This section determines the biaxial strain in the (0001) plane at which W2C (P-31m) has a mean nearest-neighbour distance of 2.0904 Å, to within 0.0020 Å, using r2SCAN calculations in VASP. I could run the calculations only at the following settings: -1.5, 0, +1.5 and +3 %.

The starting point was 0 %, where the value came out as 2.1027 Å. It is known that stretching a crystal usually moves its atoms apart. Because the current value was too high, this pointed to -1.5 % as the next setting, and the run there gave 2.0900 Å.

This is within the tolerance, so the search ended there after two runs. Between the runs, the value of 2.0904 Å would be met exactly at roughly -1.45 %.